# The biaxial strain in the (110) plane at which Si2Sn (I4/mmm) reaches a chosen Fermi velocity

The task is to find the biaxial strain in the (110) plane at which the Fermi velocity of Si2Sn (I4/mmm) reaches 12.7 ×10⁵ m/s, within 0.1 ×10⁵ m/s. We answer it with PBE calculations in PySCF. All structures had been relaxed with PBEsol before the properties were calculated with a different method. Calculations are available only at -2.25, -1.5, -0.75 and 0 %, so the answer has to be chosen from among these settings.

We begin at -1.5 % and obtain 13.1 ×10⁵ m/s. Since the result is too high and a single point gives no direction, a second run at -0.75 % is needed. It yields 12.9 ×10⁵ m/s. On a straight line through the last two points, the target lies at about 0.00 %. The closest setting we can use is 0 %, and there the result is 12.7 ×10⁵ m/s. With this result inside the tolerance, the search is finished.

Each run mentioned above appears once in the table that follows, in the order it was done.

| strain (%) | mean Fermi velocity (×10⁵ m/s) |
|---|---|
| -1.5 | 13.1 |
| -0.75 | 12.9 |
| 0 | 12.7 |